We sought the pressure at which the lattice parameter a of BaO (NiAs type) reaches 3.6939 Å, within 0.0100 Å, using PET-OMAD-S calculations in UPET. Only the settings 0, 4, 8, 12 and 16 GPa are accessible in the present set of runs.

Starting from 0 GPa, we obtain 3.7640 Å.

At this stage the result was too high. It is known that pressure usually shortens the lattice parameters, so 4 GPa was chosen next, giving 3.6979 Å.

Since this result is within the tolerance, no further runs were needed. In total, the search took two runs.